Finding the biaxial strain in the (110) plane that gives CdCu2GeSe4 (I-42m) a chosen strain normal to the plane

For CdCu2GeSe4 (I-42m), we look for the biaxial strain in the (110) plane at which the strain normal to the plane equals 0.6 % within 0.1 %. Each run uses PET-OMAD-S in UPET. We can run the calculation only at -1.5, -0.75, +0.75 and +1.5 %.

We begin at +1.5 % and obtain -1.3 %. The value so far is too low. Since a crystal that is stretched in a plane usually gets thinner across it, the next run moves to +0.75 %, which gives -0.7 %.

From a linear estimate through the last two points, the target lies at about -0.87 %. At -0.75 %, the closest available setting, the calculation gives 0.6 %. With this value inside the tolerance, the search stops. It takes three runs in all.